This section describes a search for the strain along [010] under uniaxial stress that brings the density of AuPdBi8 (C222) to 11.151 g/cm³, within 0.005 g/cm³. All runs use PET-OMat-S in UPET. Calculations are available only at the following settings: -2.25, -1.5, -0.75 and 0 %.

The search begins at 0 %, where the result is 11.120 g/cm³. The present value is too low. As stretching a crystal usually lowers its density, the appropriate next setting is -0.75 %. The calculation at this setting gives 11.153 g/cm³. The result matches the target within the tolerance, and the workflow stops after two runs. The setting at which the value would equal 11.151 g/cm³ exactly is, by interpolation, about -0.705 %.